For Si3GeC2 (Cm), the question is which biaxial strain in the (001) plane yields a volume per atom of 12.71 Å³ within 0.03 Å³. Calculations with LDA, carried out in CP2K, provide the answer. It should be kept in mind that the calculations were restricted to -1.5, -0.75, 0, +0.75 and +1.5 %.

The search opens with a run at 0 %, which gives 12.83 Å³. The current value is too high, and the physics offers a clear guide here: stretching a crystal usually gives it more volume. Following this, the search turns to -0.75 %, where the value is 12.70 Å³. That result is close enough to the target, so no further runs are needed. In total the search took two runs. Interpolated between the runs, the setting for exactly 12.71 Å³ is about -0.692 %.